The question is which of 13 crystals that contain iridium has a formation energy of 0.3910 eV/atom to within 0.0900 eV/atom. The formation energy is obtained candidate by candidate from MACE-MPA-0 calculations in MACE 0.3.16.

The table below gives the mean atomic mass of each candidate, which is already known.

\begin{tabular}{lrr}
\hline
candidate & structure & mean atomic mass (u) \\
\hline
Ba2MgIrO6 & Fm-3m & 58.72 \\
PtIr3 & P2/m & 192.94 \\
Al3NiIrRu & P4mm & 72.15 \\
Fe2Ni4Ir3 & Imm2 & 102.57 \\
Al9CuAgIr & P4mm & 50.54 \\
Au3Pd3Ir4 & Pmmm & 167.91 \\
Au3Ir2 & Immm & 195.07 \\
RbLaIrO4 & I4mm & 68.66 \\
Hf4CoIr3Sb4 & P-43m & 153.05 \\
Al7Ir3WMo & P312 & 87.11 \\
Ir3Si & Cu3Au type & 151.19 \\
Ti4FeCuIr2 & R-3m & 86.91 \\
FeCoIrSi & F-43m & 83.77 \\
\hline
\end{tabular}

Since earlier results for crystals that contain iridium show that a higher mean atomic mass mostly comes with a higher formation energy, we choose the next candidate with this in mind.

We start with FeCoIrSi and obtain a formation energy of -0.3127 eV/atom. As this falls short, the next choice is Ir3Si, whose mean atomic mass of 151.19 u is higher, and its result is -0.1403 eV/atom. That is too low, so the next candidate should have a higher mean atomic mass: PtIr3, with 192.94 u, which gives 0.2783 eV/atom. The value is too low. A higher mean atomic mass should help, so we take Au3Ir2, whose mean atomic mass is 195.07 u, and obtain 0.4372 eV/atom. We have therefore found the crystal in question and can stop here.